Which biaxial strain in the (0001) plane gives Sb2TeSe2 (R-3m) a volume per atom of 28.32 Å³, to within 0.04 Å³? This is determined by calculations with PBE+D3(BJ) in VASP. The choice of setting is restricted to 0, +1, +2 and +3 %.

Starting at +1 % gives 28.11 Å³. Stretching a crystal usually gives it more volume. With the value too low, +3 % is the next setting, and it yields 28.57 Å³. A linear estimate from the last two runs puts the target near +1.9 %. The next run is at +2 %, the closest setting available, and gives 28.34 Å³. This matches the target within tolerance. Three runs in total.